# NiPd4Pt3Si8 (Pm): adjusting pressure to obtain a required lattice parameter b

The aim is to find the pressure at which NiPd4Pt3Si8 (Pm) attains a lattice parameter b of 3.5041 Å (tolerance 0.0040 Å). Calculations with PET-OMAD-S in UPET 0.3.1 are used to answer this. Calculations are available only at the following settings: 0, 3, 6, 9 and 12 GPa.

Starting at 0 GPa, the value obtained is 3.5135 Å. At this stage the result is too high. It is known that pressure usually shortens the lattice parameters. The search therefore moves to 6 GPa, where the value is 3.4711 Å.

Between 0 GPa and 6 GPa the target must be crossed, and 3 GPa is therefore taken next. It returns 3.4917 Å. Although the target of 3.5041 Å lies between the results for the neighbouring settings 0 GPa and 3 GPa, neither is within the tolerance. The closest result belongs to 0 GPa, namely 3.5135 Å. By linear interpolation, the target would be reached at approximately 1.3 GPa.